The volume per atom of AlGaSbAs (R3m) should come to 25.07 Å³, within 0.06 Å³. Runs with PET-MAD-S 1.6 in UPET search for the pressure that gives it. Runs are possible only at 0, 1, 2 and 3 GPa.

Starting at 1 GPa gives 25.42 Å³. Because pressure lowers the volume per atom, a value that is too high points to 2 GPa as the next setting. It gives 25.03 Å³. The result is within tolerance, which ends the search after two runs. By interpolation between runs, the value 25.07 Å³ falls at about 1.90 GPa.